We look for a shear modulus of 166.4 GPa, within 5.0 GPa, among 10 crystals that contain molybdenum, calculating one candidate at a time with PET-OMat-S in UPET 0.3.1. We start from the formation energy values of the candidates, which come from earlier calculations:

```
candidate	structure	formation energy (eV/atom)
CrMoTe2C2	P2/m	0.7403
W2MoSi6	I4/mmm	-0.3831
NbAl2Mo3N6	P3m1	-0.6777
ZrFe3Mo3Sn6	Cmm2	-0.0183
Ta3MoC4	Pm-3m	-0.4414
TaW4Mo3	Pm	0.1004
Li12MoTeN8	P-4m2	-0.5977
Al6CuRuMo	I4mm	-0.0434
ZrMoSi	Fmmm	-0.4926
NbWMoC3	P-6m2	-0.2056
```

Among crystals that contain molybdenum, a higher formation energy mostly goes with a lower shear modulus, according to earlier results. This helps us choose.

The first candidate is Li12MoTeN8, with a shear modulus of 68.5 GPa. The result is below the target, so we move to a lower formation energy. The crystal NbAl2Mo3N6, at -0.6777 eV/atom, gives 165.9 GPa. That is close enough to the target of 166.4 GPa, so this crystal is the answer.